I search for the pressure that brings the lattice parameter a of ZrTiN2 (P4/mmm) to 3.091 Å ± 0.001 Å, calculating with PET-OMAD-S in UPET. Available settings: 0, 1.5, 3 and 6 GPa. Calculations at other settings are not possible.

I start at 0 GPa and obtain 3.114 Å. So far the result is too high. Because pressure usually shortens the lattice parameters, the next run used 3 GPa. It gives 3.102 Å. Drawing a straight line through the last two results puts the target near 5.7 GPa. At 6 GPa, the nearest setting, I obtain 3.091 Å. That is within the tolerance, so the search ends here.